Searching crystals that contain tellurium for a given effective hole mass

This search looks for a crystal with an effective hole mass of 0.30 mₑ, within 0.01 mₑ, among 11 crystals that contain tellurium. The effective hole mass is calculated with rSCAN in GPAW, one candidate at a time. The calculations start from structures that had already been relaxed with r2SCAN+D3(BJ). Earlier calculations give the band gap for every candidate. They are listed below.

| candidate | structure | band gap (eV) |
|---|---|---|
| AlGaIn2Te4 | P3m1 | 0.8 |
| In8Te3Se3S2 | Pm | 0.7 |
| GaInTe2 | P-6m2 | 0.6 |
| Al2TeSe | R3m | 1.2 |
| Ga2TeSe | R3m | 0.9 |
| Al2TeSe | P-6m2 | 1.2 |
| Ga3SbTe4Se2 | Pm | 0.5 |
| In2TeSe | R3m | 0.5 |
| In2TeSe | P6_3mc | 0.5 |
| GaTe | R3m | 0.6 |
| TeI2 | rutile | 0.9 |

Earlier results cover crystals that contain tellurium. They show that a larger band gap mostly comes with a larger effective hole mass. The workflow uses this to pick candidates.

Candidate one is GaTe. It yields 0.23 mₑ. The target is higher than this result. The next choice is In8Te3Se3S2, whose band gap is larger, at 0.7 eV. It gives 0.22 mₑ. The rule of thumb fails for In8Te3Se3S2, whose result moved away from the target. This shows that the band gap does not explain everything. The search proceeds. Since the value is too low, the next crystal needs a larger band gap. AlGaIn2Te4 has a band gap of 0.8 eV. Its calculated value is 0.28 mₑ. The result lies below the target. The search moves to a larger band gap. The next candidate is Ga2TeSe, with 0.9 eV. It yields 0.30 mₑ. The calculation for Ga2TeSe yields 0.30 mₑ, which satisfies the target. No further candidates are needed. The search used four runs.